The task was to determine at which pressure Y2CdSe4 (P3m1) has a mean nearest-neighbour distance of 2.647 Å to within 0.001 Å. I answered it with PBE runs in GPAW 26.7.0. Calculations can be carried out at 0, 0.5, 1 and 1.5 GPa and at no other setting.

I started at 0 GPa and obtained 2.663 Å. The last value was too high. Because pressure usually brings the atoms closer together, I chose 0.5 GPa for the next run, and it gave 2.655 Å. The linear estimate from the two latest runs is 1.00 GPa. Taking the nearest setting, 1 GPa, I obtained 2.647 Å. The result lies within the tolerance of the target, so no further runs are needed.